## Films with (11-20) faces screened for electron affinity

Which of 16 films with (11-20) faces has an electron affinity of 4.25 eV within 0.07 eV? Candidates are calculated one after the other with r2SCAN in the unnamed code. The calculations were performed on structures previously relaxed with PBE. Values of band gap for each candidate, from earlier calculations, are listed below.

| candidate | crystal structure | film | band gap (eV) |
|---|---|---|---|
| MgZn3O4(11-20) | R-3m | 6.1 Å | 0.929 |
| AlBAs2(11-20) | R3m | 9.3 Å | 0.683 |
| RbLuSO(11-20) | R3m | 3.7 Å | 3.342 |
| CaTiTeO2(11-20) | P3m1 | 7.3 Å | 1.027 |
| Pb4SeS3(11-20) | R-3m | 10.7 Å | 0.426 |
| AlAgTe2(11-20) | R-3m | 4.1 Å | 2.508 |
| Ga2InSbAs2(11-20) | P3m1 | 4.3 Å | 1.573 |
| CdHgS2(11-20) | P3m1 | 8.4 Å | 1.639 |
| ZrCdSeC(11-20) | P3m1 | 4.0 Å | 1.456 |
| HgSnCO(11-20) | R3m | 14.5 Å | 0.347 |
| KSbO3(11-20) | R-3 | 8.2 Å | 2.703 |
| Al4SiC2(11-20) | R-3m | 3.6 Å | 0.957 |
| Al2AsP(11-20) | R3m | 7.9 Å | 1.583 |
| Ga2AsN(11-20) | R3m | 7.3 Å | 0.701 |
| CdPbSeS(11-20) | R3m | 8.5 Å | 2.037 |
| LiGaTe2(11-20) | R3m | 6.6 Å | 1.357 |

Among films with (11-20) faces, a larger band gap has mostly been found together with a smaller electron affinity in earlier results. This trend is used to select candidates. The first candidate is CdPbSeS(11-20). Its electron affinity comes out as 3.47 eV. Too low. Moving to a smaller band gap, the next run is LiGaTe2(11-20) (band gap 1.357 eV), with a result of 4.31 eV. With 4.31 eV, LiGaTe2(11-20) meets the target. No further candidates are calculated.